One of 10 crystals that contain oxygen is wanted with a band gap of 3.830 eV, within 0.100 eV. Candidates are calculated one at a time with RPBE, using SIESTA 5.4.2. Earlier calculations already provide the formation energy of each candidate, listed in the table below.

| candidate | structure | formation energy (eV/atom) |
|---|---|---|
| Li2TaNbO6 | R3 | -2.57 |
| BaBiO3 | cubic perovskite | -1.74 |
| Ba2NbAlO6 | Fm-3m | -2.87 |
| ZrHfPb2O6 | P4mm | -2.52 |
| HfO2 | P4_2/mnm | -3.50 |
| TiWO5 | Pm | -2.41 |
| MgO | P6_3/mmc | -2.64 |
| HfNi2SnO6 | R3 | -1.58 |
| VZn4AlO8 | P2/m | -1.77 |
| ZrSi2O6 | C222 | -2.71 |

The choice is guided by a trend seen in earlier results for crystals that contain oxygen: those with a higher formation energy mostly have a smaller band gap.

For Ba2NbAlO6, the first crystal tried, the result is 2.883 eV. Since the value is below the target, the search moves to a crystal with a lower formation energy, namely HfO2 (-3.50 eV/atom), which gives 3.895 eV. That falls inside the tolerance, so this is the crystal the search set out to find.